### Selecting films that contain silicon by their band gap

Calculations with PBE in Quantum ESPRESSO 7.5 were used to find which of 11 films that contain silicon has a band gap of 3.1 eV, within 0.1 eV. We calculated one candidate at a time.

The mean nearest-neighbour distance of each candidate is known from earlier calculations and is listed below.

| candidate | crystal structure | film | mean nearest-neighbour distance (Å) |
|---|---|---|---|
| Pt2Si(101) | I4/mmm | 9.9 Å | 2.4179 |
| HfSiO4(10-10) | P6_3mc | 5.1 Å | 1.6974 |
| FeSi2(111) | fluorite | 15.6 Å | 2.3085 |
| Si2GeN4(010) | P2_1/m | 6.0 Å | 1.6984 |
| Ti2PdPtSi2(100) | Pmn2_1 | 5.7 Å | 2.4707 |
| CaAl2SiPb(11-20) | P3m1 | 4.3 Å | 2.6594 |
| TiSiN2(11-20) | R-3m | 5.6 Å | 1.9053 |
| MgSiN2(100) | Pna2_1 | 10.6 Å | 1.7896 |
| Pt2SiGe(100) | Pmn2_1 | 3.7 Å | 2.4640 |
| SiPbC2(11-20) | R3m | 6.8 Å | 1.8438 |
| TiSiO4(100) | Cmmm | 6.3 Å | 1.7623 |

The search is guided by a trend seen in earlier results for films that contain silicon. In these, a larger mean nearest-neighbour distance is mostly accompanied by a smaller band gap.

We started with FeSi2(111), which gave 0.0 eV.

Since the value was below the target, we chose a crystal with a smaller mean nearest-neighbour distance. The choice was HfSiO4(10-10), at 1.6974 Å, which gave 4.6 eV.

Drawing a straight line through the last two results gives a mean nearest-neighbour distance of about 1.8967 Å for the target. We chose TiSiN2(11-20), at 1.9053 Å, and obtained 0.0 eV.

A straight line through the last two results puts the target at a mean nearest-neighbour distance of about 1.7652 Å. Of the remaining candidates, TiSiO4(100) comes nearest, at 1.7623 Å, and it gave 3.1 eV.

It is therefore the crystal that was looked for. The search required four runs.